Among 15 films that contain arsenic, I searched for one whose ionisation energy is 6.2 eV to within 0.1 eV. Each candidate was calculated separately with HSE06@PBE in GPAW 26.7.0. Before these calculations, I relaxed all structures with PBEsol. For each candidate, the band gap from earlier calculations is as follows.

\begin{tabular}{lrrr}
\hline
candidate & crystal structure & film & band gap (eV) \\
\hline
Al2InAs2P(010) & Cm & 6.1 Å & 1.0 \\
Ga5SbAs4(010) & Cm & 8.1 Å & 1.5 \\
AlBAsN(11-20) & R3m & 8.1 Å & 1.3 \\
LaZnAgAs2(11-20) & P3m1 & 6.4 Å & 1.0 \\
Ga5As3P2(010) & Cm & 7.9 Å & 1.7 \\
Al2BAs3(11-20) & P3m1 & 7.6 Å & 1.5 \\
Al3Ga2As3P2(010) & Cm & 4.0 Å & 2.6 \\
GaAs(11-20) & wurtzite & 4.0 Å & 2.4 \\
Al3Ga2AsP4(010) & Cm & 3.9 Å & 2.8 \\
In3AsP2(100) & I-4m2 & 4.2 Å & 2.3 \\
AlGaIn2As4(010) & Cm & 10.4 Å & 1.4 \\
Ga3As2P(010) & Imm2 & 5.9 Å & 0.9 \\
NaMgAs(001) & P4/nmm & 14.2 Å & 1.7 \\
LiAsSe2(110) & C2/m & 10.8 Å & 0.9 \\
GaAlAs2(11-20) & R3m & 16.0 Å & 1.5 \\
\hline
\end{tabular}

Among films that contain arsenic, earlier results indicate that a larger band gap usually comes with a higher ionisation energy. This tells me which candidate to try.

I started with Al2BAs3(11-20) and obtained 5.5 eV. To bring the value up, I picked In3AsP2(100), with a larger band gap (2.3 eV), and got 5.6 eV. The result is below the target. Next came Al3Ga2AsP4(010), with a larger band gap of 2.8 eV, which gave 6.2 eV. With this result inside the tolerance, I have found the crystal, after three runs.